At which pressure does the mean nearest-neighbour distance of ZnGaS2Cl (P2/m) reach 2.3807 Å, within 0.0020 Å? Calculations with PBE in VASP 6.6.1 answer this. Only the values 0, 1.5, 3 and 4.5 GPa can be sampled in the calculations.

The starting point is 4.5 GPa. It gives 2.3687 Å. The value is too low at this point. We moved to 3 GPa, since pressure usually brings the atoms closer together. The new value is 2.3802 Å. This meets the target of 2.3807 Å within the tolerance. The search ends.